We look for a crystal among 14 crystals that contain antimony whose minimum direct gap is 2.7 eV, to within 0.1 eV. Each candidate is calculated separately with PBEsol, using GPAW 26.7.0.

For each candidate, the formation energy is known from previous calculations, as listed here.

```
candidate	structure	formation energy (eV/atom)
KNa4LiSb2	R-3m	-0.41
NbSbO4	Pnna	-2.20
Al4InSb5	Cm	-0.12
OsSbSe	P2_1/c	-0.22
Fe2SbAsS2	P-1	-0.53
Al5GaSb3As3	Pm	-0.24
AlCdSbS4	I-4	-0.52
Al2InSb3	Cm	-0.10
PbSb2O6	P-31m	-1.48
K2Mg2SbP	P4mm	-0.61
B3BiSbAs	P3m1	0.45
K4AgAuBiSb	Cm	-0.40
Al4Sb3P	P-43m	-0.19
LuNiSb	half-Heusler	-0.91
```

To guide the choice, we rely on a trend seen in earlier results for crystals that contain antimony: where the formation energy is higher, the minimum direct gap is mostly smaller.

1. The first candidate is Al4InSb5. Its minimum direct gap comes out as 1.1 eV.
2. That is too low, so a crystal with a lower formation energy is next: PbSb2O6, with a formation energy of −1.48 eV/atom. It gives 2.4 eV.
3. Since we are below the target, we move to a lower formation energy. NbSbO4, at −2.20 eV/atom, gives 2.7 eV.

That meets the target of 2.7 eV, so the search stops with this crystal.